# Finding a given density within crystals that contain selenium

Target: a density of 3.35 g/cm³, within 0.10 g/cm³. Candidates: 10 crystals that contain selenium. Method: PET-OMat-S in UPET, one candidate per run. The mean atomic mass is already known for every candidate:

```json
[
  {"candidate": "FeSe (NiAs type)", "mean atomic mass (u)": 67.41},
  {"candidate": "Na3SbSe2S2 (Fmm2)", "mean atomic mass (u)": 51.60},
  {"candidate": "Cd3SnSe4 (Cmmm)", "mean atomic mass (u)": 96.48},
  {"candidate": "Al4Te2SeS (Pm)", "mean atomic mass (u)": 59.27},
  {"candidate": "BeCdSeS (Cm)", "mean atomic mass (u)": 58.11},
  {"candidate": "Li2Sb2SeS3 (Pm)", "mean atomic mass (u)": 54.07},
  {"candidate": "Sn4Se7S (R3m)", "mean atomic mass (u)": 88.31},
  {"candidate": "ZnBe2CdSe4 (Cm)", "mean atomic mass (u)": 63.96},
  {"candidate": "MnFePb4Te2Se4 (P3m1)", "mean atomic mass (u)": 125.89},
  {"candidate": "KVSe2 (R3m)", "mean atomic mass (u)": 62.00}
]
```

Earlier results for crystals that contain selenium show that a higher mean atomic mass mostly goes with a higher density. This guides the choice. First calculated is BeCdSeS: 4.53 g/cm³. This is too high, so the next candidate has a lower mean atomic mass: Na3SbSe2S2, at 51.60 u. It gives 3.32 g/cm³. That matches the target of 3.35 g/cm³, so this is the crystal sought. The search ends after two runs.